Target for this series: a band gap of 0.777 eV for AgBiO2 (P4mm), within 0.005 eV, by adjusting the pressure. Calculations are done with HSE06 in VASP 6.6.1. Prior to these calculations, all structures had been relaxed using PBEsol. No settings other than 0, 1.5, 3, 4.5 and 6 GPa could be computed in this series.

A first calculation was made at 4.5 GPa. It gave 0.705 eV. As the value is too low and the direction is not yet known, a second point was calculated at 6 GPa. The result was 0.677 eV.

According to a linear estimate based on the last two runs, the target lies at about 0.6 GPa. The nearest possible setting is 0 GPa, and it gave 0.777 eV. The target is thus met within the tolerance, and the search concludes.